# Selection of crystals that contain aluminium with a given band gap

This section looks for a band gap of 1.674 eV, to within 0.100 eV, among 14 crystals that contain aluminium. The band gap of each candidate is computed separately with rSCAN in VASP 6.6.1.

Earlier calculations give the mean nearest-neighbour distance for every candidate, as shown in the following table.

```
candidate           mean nearest-neighbour distance (Å)
ScAlGa2N4 (Cmmm)                                   2.08
AlGaInSb3 (P3m1)                                   2.70
Al3Pt (Cu3Au type)                                 2.76
AlHO2 (Pnma)                                       1.37
ScAlInN3 (P3m1)                                    2.17
ScAlIn2N4 (Pm)                                     2.01
Al3Sb2As (I-4m2)                                   2.58
AlPb3 (Cu3Au type)                                 3.43
AlInAs2 (P-4m2)                                    2.51
AlP (zinc blende)                                  2.37
Al2GaInSb4 (R3m)                                   2.69
Al5As2P3 (I-4m2)                                   2.40
Al2CoOs (P4/mmm)                                   2.54
AlBN2 (P-4m2)                                      1.69
```

For crystals that contain aluminium, earlier results indicate that the band gap is mostly smaller where the mean nearest-neighbour distance is larger. The choice of candidates follows this.

1. A first calculation for ScAlGa2N4 gives 0.906 eV.
2. This is too low, so a crystal with a smaller mean nearest-neighbour distance is next: ScAlIn2N4, with a mean nearest-neighbour distance of 2.01 Å. It gives 1.614 eV.

With a result inside the tolerance, this is the crystal sought, found after two runs.